The question is at which share of Ga replaced by Gd the mean nearest-neighbour distance of Ga2O3 (C2/m) reaches 1.87 Å, within 0.01 Å. Calculations with PBEsol in VASP answer it. Calculations can be performed at 0, 25, 50 and 100 % and at no other setting.

The search starts at 100 %. The result is 2.30 Å. The first run used a setting at one end of the range. Its result was too high. Only settings on one side now remain. The next run uses 50 %. It gives 2.03 Å.

By a straight line through the last two points, the target lies near 20 %. 25 % is the nearest setting available. It yields 1.90 Å. Moving on in the same direction, the next run is at 0 %. The result is 1.87 Å. This value is within the tolerance around the target of 1.87 Å. The search is complete after four runs.